Using Quantum ESPRESSO with PBE, I searched for the strain along [0001] under uniaxial stress at which the volume per atom of SrCaTeS (R3m) comes to 30.199 Å³, within 0.030 Å³. Calculations were possible at -2, -1, 0, +1 and +2 %, and at no other settings.

At −1 % the result is 29.929 Å³. The value so far is too low. Since stretching a crystal usually gives it more volume, the next run goes to 0 %, which gives 30.058 Å³.

A linear estimate gives about +1.1 %. The closest available setting is +1 %, with 30.192 Å³. That meets the target of 30.199 Å³ within the tolerance. The search is finished.